At which biaxial strain in the (001) plane does the volume per atom of InBSb2 (P-4m2) come to 25.97 Å³, within 0.06 Å³? We run PBE calculations in the unnamed plane-wave code to find out. We restrict the search to -2, -1, 0, +1 and +2 %, since the setup allows runs at these settings only.

The first run, at −2 %, gives 25.83 Å³. The current value is too low, and stretching a crystal usually gives it more volume. The next run therefore uses 0 % and returns 26.47 Å³. The next run, at −1 %, lies between −2 % and 0 %, whose results enclose the target. It gives 26.15 Å³. The target of 25.97 Å³ lies between the results for −2 % and −1 %, two neighbouring settings, but neither result falls within the tolerance. The closest is −2 %, with 25.83 Å³. A straight line between the two results reaches the target at about −1.6 %.